The band gap of MgZnSi2N4 (P2_1) as a function of strain along [100] under uniaxial stress: locating a target value

Our question concerns MgZnSi2N4 (P2_1): which strain along [100] under uniaxial stress yields a band gap of 3.695 eV within 0.006 eV? We proceed by running PBE+D3 calculations in CP2K 2026.2. We take the structures as relaxed with PBEsol, a separate method from the one behind the tabulated values. Since calculations could be done at -0.8, 0, +0.8 and +1.6 % only, the question must be answered among these values.

The first run, at +0.8 %, gives 3.737 eV.

Too high so far. Since one run alone does not show which way to go, a second one follows at 0 %, yielding 3.774 eV.

A straight line through the last two runs reaches the target at about +1.71 %. The nearest available setting is +1.6 %, which gives 3.695 eV.

Since this is within the tolerance of the target value, the search is complete after three runs.